## Reaching a set band gap in SnS2 (P6_3mc) by changing the strain along [0001] under uniaxial stress

The question is at which strain along [0001] under uniaxial stress the band gap of SnS2 (P6_3mc) reaches 1.104 eV, within 0.004 eV. We answer it with LDA calculations in FLEUR. We used structures already relaxed with r2SCAN+D3(BJ) and did not relax them again. The available runs are at 0, +0.5, +1 and +1.5 % only.

We start at 0 % and get 1.071 eV.

The first run used a setting at the end of the range. Its result was too low. Only settings on one side remain. The next run uses +0.5 %. It gives 1.103 eV. That lands within the tolerance around the target 1.104 eV, and we stop.